# Control of volume per atom in AlGa4Sb2As3 (Cm) by share of As replaced by P

This section searches for the share of As replaced by P that gives AlGa4Sb2As3 (Cm) a volume per atom of 24.182 Å³, with a tolerance of 0.100 Å³. All runs use PBE, as implemented in VASP 6.6.1. Calculations are available only at 0, 33.3, 66.7 and 100 %.

A first calculation at 0 % gives 26.094 Å³. Settings on only one side remain after the first run, at an extreme setting, returned a value that is too high. Running 66.7 % next gives 24.761 Å³. A straight line through the two latest runs meets the target at roughly 96 %. The next run is therefore at 100 %, the nearest available setting, giving 24.122 Å³. This run is within the tolerance, and the search concludes after three runs.